Of 9 crystals that contain cadmium, which reaches a band gap of 4.16 eV (tolerance 0.09 eV)? Each candidate is calculated in turn with HSE06 in VASP. Before these calculations, each structure was relaxed with r2SCAN.

The mean atomic mass is already known for each candidate:

```
candidate            structure  mean atomic mass (u)
Cd6TeSeS4                 P3m1                  84.1
CsCdCl3       cubic perovskite                  70.3
Zn3CdO4                   R-3m                  46.6
CdAg2SnSe4                 I-4                  95.3
CdCu2SnSe2S2                C2                  72.5
V2CdO6                    C2/m                  34.5
CdPbSeS                    R3m                 107.7
GaCd2AgSe4               I-42m                  89.8
CdHg2Te2Se                P3m1                 141.3
```

Guide for the search: in crystals that contain cadmium, earlier results pair a higher mean atomic mass mostly with a smaller band gap.

1. The first candidate, CdPbSeS, gives 1.27 eV.
2. Since the value is below the target, V2CdO6 follows, with its lower mean atomic mass of 34.5 u. It gives 4.11 eV.

That matches the target within tolerance. The search ends with this crystal.